### Searching over the strain along [010] under uniaxial stress for a wanted transverse strain in In4SbAs2P (Amm2)

We look for the strain along [010] under uniaxial stress that brings the transverse strain of In4SbAs2P (Amm2) to −0.408 % (tolerance 0.040 %), calculating with PBE in GPAW 26.7.0. Only a fixed set of settings can be run here: -1.6, -0.8, +0.8 and +1.6 %.

The first run, at +0.8 %, gives −0.217 %.
So far the result is too high. We know that a crystal that is stretched in one direction usually shrinks across it. That points to +1.6 %, which gives −0.436 %.
That is within the tolerance, so the search stops here.
An interpolation between the runs suggests that −0.408 % is hit exactly at about +1.498 %.